### Search over biaxial strain in the (001) plane for the target density of CaF2 (fluorite)

This search looks for the biaxial strain in the (001) plane at which the density of CaF2 (fluorite) comes to 3.308 g/cm³, within 0.009 g/cm³, using PBEsol in VASP. For this question, the workflow performs runs at -3, -2, -1 and 0 % and at no intermediate setting.

At -1 %, the first calculation yields 3.292 g/cm³.

Because stretching a crystal usually lowers its density, a result that is too low points to -3 % as the next setting. That run gives 3.385 g/cm³.

The next run goes to -2 %, inside the interval from -3 % to -1 % that contains the target. It returns 3.338 g/cm³.

Both neighbouring settings, -2 % and -1 %, miss the tolerance, although their results lie on either side of the target of 3.308 g/cm³. Of the two, -1 % is closer, with 3.292 g/cm³. A linear estimate puts the target at about -1.3 %.

The following table collects every run from this report in the order of execution.

```json
[
  {"strain (%)": -1, "density (g/cm³)": 3.292},
  {"strain (%)": -3, "density (g/cm³)": 3.385},
  {"strain (%)": -2, "density (g/cm³)": 3.338}
]
```